The aim of this search is to find which of 8 crystals that contain tin has a band gap of 0.755 eV, within 0.100 eV. The band gap is calculated with LDA in Elk 10.4.9 for one candidate at a time. The crystal structures were not relaxed with the method used for the properties but, in a preceding step, with HSE06. The following table gives the mean atomic mass of each candidate, which is known beforehand.

```json
[
  {"candidate": "MgSn2SeS2", "structure": "I4/mmm", "mean atomic mass (u)": 67.47},
  {"candidate": "SnTe", "structure": "rock salt", "mean atomic mass (u)": 123.16},
  {"candidate": "Ba2SnO4", "structure": "I4/mmm", "mean atomic mass (u)": 65.34},
  {"candidate": "ZrGe2SnO6", "structure": "P4/mmm", "mean atomic mass (u)": 45.12},
  {"candidate": "BaSnO3", "structure": "cubic perovskite", "mean atomic mass (u)": 60.81},
  {"candidate": "Ba2ZrSnO6", "structure": "Fm-3m", "mean atomic mass (u)": 58.06},
  {"candidate": "ZrSnO4", "structure": "I4_1/a", "mean atomic mass (u)": 45.66},
  {"candidate": "ZrSnPb2O6", "structure": "P4/mmm", "mean atomic mass (u)": 72.03}
]
```

The choice was guided by a trend seen in earlier results for crystals that contain tin, namely that a higher mean atomic mass mostly comes with a smaller band gap. Starting with MgSn2SeS2, the calculated band gap is 0.328 eV. This is too low, so a crystal with a lower mean atomic mass is tried next: BaSnO3, whose mean atomic mass is 60.81 u. It gives 0.758 eV. This value meets the target within the tolerance, so this crystal is the one being looked for.